Goal: a mean nearest-neighbour distance of 2.4103 Å for Fe3Co2Ni (P-3m1), within 0.0008 Å, by choosing the biaxial strain in the (0001) plane. Method: PBEsol, run in VASP. Runs are available only at 0, +0.75, +1.5 and +2.25 %.

First run: at +1.5 %, the result is 2.3998 Å.

The value lies below the target. One point does not fix the direction. So we try +0.75 % next, which gives 2.4101 Å. This falls within the tolerance. No further runs are needed.